## How the strain along [0001] under uniaxial stress controls the volume per atom of VCo2MoP4 (P-6m2)

For VCo2MoP4 (P-6m2), the volume per atom depends on the strain along [0001] under uniaxial stress. The aim is a volume per atom of 12.49 Å³, within 0.01 Å³. We calculate it with LDA in VASP. The choice of setting is limited. A run can be made at -1.5, 0, +1.5 and +3 % only.

The first setting is 0 %. It gives 12.37 Å³. The current value is too low. We recall that stretching a crystal usually gives it more volume. This points to +3 % as the next setting, and the calculation gives 12.49 Å³. This is within the tolerance. No further run is needed.